We have 17 crystals with the rock-salt structure. We want one whose maximum zone-centre phonon frequency without LO shift is 148 cm⁻¹, give or take 10 cm⁻¹. Candidates are calculated one by one with SevenNet-0 in SevenNet.

Earlier calculations give the volume per atom of each candidate. They are listed below.

```
candidate  volume per atom (Å³)
ScAs                       20.7
GdS                        22.0
LuS                        19.5
NiO                         9.4
InP                        21.2
ZrN                        12.3
CdO                        13.7
TmN                        14.0
NbN                        11.0
YSe                        24.1
InSb                       28.9
InBi                       31.6
ScP                        18.8
InN                        13.1
TiN                         9.6
ZrS                        18.1
LaAs                       29.5
```

Earlier results for crystals with the rock-salt structure show a pattern. Those with a larger volume per atom mostly have a lower maximum zone-centre phonon frequency without LO shift. This guides our choice.

Start with InN. The calculated maximum zone-centre phonon frequency without LO shift is 267 cm⁻¹.

That is too high. So we pick a crystal with a larger volume per atom: ScAs, whose volume per atom is 20.7 Å³. It gives 154 cm⁻¹.

With 154 cm⁻¹, ScAs is on target. We needed two runs.